## Looking through films that contain silver for a set value of ionisation energy

Which of these 8 films that contain silver comes to an ionisation energy of 8.63 eV within 0.02 eV? Candidates are taken one at a time, with r2SCAN calculations in the unnamed code. From earlier work, the band gap of each candidate is as follows.

| candidate | crystal structure | film | band gap (eV) |
|---|---|---|---|
| AlAgO2(10-10) | P6_3/mmc | 10.0 Å | 1.515 |
| KAgSb2S4(100) | C2 | 10.2 Å | 1.688 |
| AgSbS(100) | Pnma | 12.3 Å | 0.505 |
| LiAgF4(001) | P2_1/c | 4.0 Å | 2.030 |
| BeAg2SnS4(100) | I-4 | 11.3 Å | 1.718 |
| BeAg2SnSe4(100) | I-4 | 8.8 Å | 1.182 |
| Ag2GeTeS2(010) | Imm2 | 11.9 Å | 0.519 |
| Ag2SnTe2Se(010) | Cmc2_1 | 6.7 Å | 1.102 |

Previous results suggest that, for films that contain silver, the ionisation energy is mostly higher where the band gap is larger. Candidates are picked with this in mind.

The first candidate is BeAg2SnS4(100), and its ionisation energy comes out as 5.68 eV. As the result is below the target, the next candidate should have a larger band gap. LiAgF4(001), at 2.030 eV, comes out at 8.63 eV. That matches the target of 8.63 eV. Search closed after two runs.